Which of 9 crystals that contain calcium reaches a volume per atom of 13.5 Å³, within 0.5 Å³? We answer by computing candidates in turn with PET-MAD-S 1.6 in UPET. We list the candidates together with their known mean atomic masses.

\begin{tabular}{lrr}
\hline
candidate & structure & mean atomic mass (u) \\
\hline
CaH2CClO3 & C2/m & 17 \\
Rb3Ca2Cl7 & I4/mmm & 49 \\
CaCdC2O6 & R-3 & 27 \\
CaPbSb4O12 & P-31m & 51 \\
Ca2Si3Pb3 & P-4m2 & 98 \\
Ca4P2O & I4/mmm & 34 \\
CaScAgN2 & R3m & 44 \\
Ca3PN & Pnma & 33 \\
CaMgF4 & Cmmm & 23 \\
\hline
\end{tabular}

Previous results on crystals that contain calcium indicate that the volume per atom is mostly larger where the mean atomic mass is higher. The search relies on this trend.

Rb3Ca2Cl7 is calculated first. The result is 32.3 Å³. The result is too high. We therefore pick a crystal with a lower mean atomic mass: CaH2CClO3, at 17 u. It gives 11.8 Å³. By a linear estimate, the target corresponds to a mean atomic mass of about 20 u. CaMgF4, at 23 u, is the nearest remaining choice. It yields 13.3 Å³. The search is complete after three runs, as this crystal meets the target within the tolerance.